The question is at which share of Ga replaced by Al the lattice parameter c of HfZn3Ga3 (R-3m) reaches 14.0556 Å, within 0.0100 Å. Calculations with r2SCAN in the unnamed plane-wave code answer it. We can run calculations at the following settings only: 0, 33.3, 66.7 and 100 %.

At 100 %, the first run gives 13.9672 Å. The first run was made at a setting at one end of the range, and its value was too low, so only settings on one side remain. The next run therefore uses 33.3 %, which gives 14.1192 Å. A straight line through the two latest runs suggests about 61 %. The run is made at 66.7 %, the closest available setting. It gives 14.0520 Å. This value is close enough to 14.0556 Å. The search ends after three runs.